# Share of Ge replaced by Si as a control of the static permittivity in Ge2SnN4 (Pm)

We determine the share of Ge replaced by Si at which the static permittivity of Ge2SnN4 (Pm) reaches 12.77, within 0.09, using PBEsol calculations in the unnamed code. Calculations are available only at 25, 50, 75 and 100 %.

At 75 %, the first calculation yields 11.24. This is below the target, and a single run does not show which way to move, so a second run is made at 50 %. It gives 11.28.

The change went the right way but fell short. Continuing to 25 % gives 12.83. This value falls within the tolerance, and no further runs are needed.